Screening crystals of space group P4/mmm by formation energy

I am looking for a crystal among 9 crystals of space group P4/mmm whose formation energy is -1.239 eV/atom, within 0.040 eV/atom. Each candidate is calculated in turn with r2SCAN in the unnamed code. The mean atomic mass of each candidate is already known and is listed below.

\begin{tabular}{lr}
\hline
candidate & mean atomic mass (u) \\
\hline
AuSn & 157.8 \\
ScAl2InN4 & 33.7 \\
CoW & 121.4 \\
In5Ag & 113.7 \\
Sc2CN & 29.0 \\
RhW & 143.4 \\
IrW & 188.0 \\
In2TeSe & 109.1 \\
Y3Zn2Au & 99.1 \\
\hline
\end{tabular}

Earlier results for crystals of space group P4/mmm show that those with a higher mean atomic mass mostly have a higher formation energy. This guides the choice of the next candidate.

1. The first candidate is ScAl2InN4, and its formation energy comes out as -1.002 eV/atom.
2. The result is above the target. I turn to a crystal with a lower mean atomic mass, Sc2CN (29.0 u), which gives -1.224 eV/atom.

The search is complete after two runs, since this crystal is the one that was looked for.